SrCu2O2 (I4_1/amd): the biaxial strain in the (001) plane that gives a volume per atom of 14.789 Å³ within 0.030 Å³ is sought. Each run uses PET-OMat-S in UPET. We can compute at -1, 0, +1 and +2 %, and at no setting in between.

At 0 % the result is 14.998 Å³. As stretching a crystal usually gives it more volume, a value that is too high calls for a step toward −1 %. That run gives 14.804 Å³. This is within tolerance of the target, so the search ends.